Among 14 crystals that contain copper, one with a maximum zone-centre phonon frequency without LO shift of 339.46 cm⁻¹ ± 10.00 cm⁻¹ is to be found. HSE06 calculations in the unnamed plane-wave code are made for one candidate at a time. For reference, bulk modulus is listed below for all candidates, taken from calculations made earlier.

```
candidate   structure  bulk modulus (GPa)
TiAl5Cu        P4/mmm               101.3
Al4CoNi2Cu       Pmmm               163.9
Al2NiCu       Heusler               148.2
Sr2NiCuAs2      P-6m2                66.2
CuAg             Pmmn               101.9
La2CdCu        P4/mmm                46.4
SrCuGe3          I4mm                66.9
NbCu6Mo        P4/mmm               173.0
AlCu2W         P4/mmm               182.8
InCu2Au        P4/mmm               114.6
AlCu5Hg2       I4/mmm               107.8
La2CuPd        P4/mmm                60.2
ZrCuN2           P3m1               185.2
Al2CuIr       Heusler               182.8
```

For crystals that contain copper, earlier results indicate that the maximum zone-centre phonon frequency without LO shift is mostly higher when the bulk modulus is higher. This trend was applied when selecting candidates. First, ZrCuN2 is tried, giving 630.17 cm⁻¹. Too high a value is found, so the search moves to a lower bulk modulus. For SrCuGe3, with 66.9 GPa, 228.31 cm⁻¹ is obtained. The linear estimate from the last two results is a bulk modulus of about 99.6 GPa. The remaining candidate nearest to that is TiAl5Cu, at 101.3 GPa, and it gave 344.20 cm⁻¹. Since the result lies within the tolerance of the target, the search among the crystals is ended here, after three runs.